## Band gap across crystals that contain cadmium

Which of 11 crystals that contain cadmium gives a band gap of 1.463 eV? We accept results within 0.050 eV. Calculations use B3LYP in VASP, one candidate at a time. We did not relax the structures again here. They had already been relaxed with PBE.

We list the mean atomic mass of each candidate, which is already known.

<table>
<tr><th>candidate</th><th>structure</th><th>mean atomic mass (u)</th></tr>
<tr><td>KCdCO3F</td><td>P-6m2</td><td>32.9</td></tr>
<tr><td>CdSiAs2</td><td>I-42d</td><td>72.6</td></tr>
<tr><td>CdTe</td><td>zinc blende</td><td>120.0</td></tr>
<tr><td>ZnCdTe2</td><td>P-4m2</td><td>108.2</td></tr>
<tr><td>HgCdTe2</td><td>P-4m2</td><td>142.1</td></tr>
<tr><td>ZnCdO2</td><td>Pmc2_1</td><td>52.4</td></tr>
<tr><td>Zn2CdHgSe4</td><td>P3m1</td><td>95.0</td></tr>
<tr><td>ZnCd3S4</td><td>P-43m</td><td>66.4</td></tr>
<tr><td>MgZn3Cd2O6</td><td>C2</td><td>45.1</td></tr>
<tr><td>Zn4CdTe5</td><td>I-4m2</td><td>101.2</td></tr>
<tr><td>ZnCdTeSe</td><td>I-4m2</td><td>96.1</td></tr>
</table>

In earlier results for crystals that contain cadmium, candidates whose mean atomic mass is higher mostly have a band gap that is smaller. We rely on this when choosing.

First up is MgZn3Cd2O6, with a band gap of 2.442 eV. Above target. The next choice is Zn2CdHgSe4, with a higher mean atomic mass of 95.0 u. Its result is 1.276 eV. The result is below the target. The next candidate should have a lower mean atomic mass. We take CdSiAs2, whose mean atomic mass is 72.6 u, and get 1.440 eV. This is the crystal the search was after. It took three runs to find it.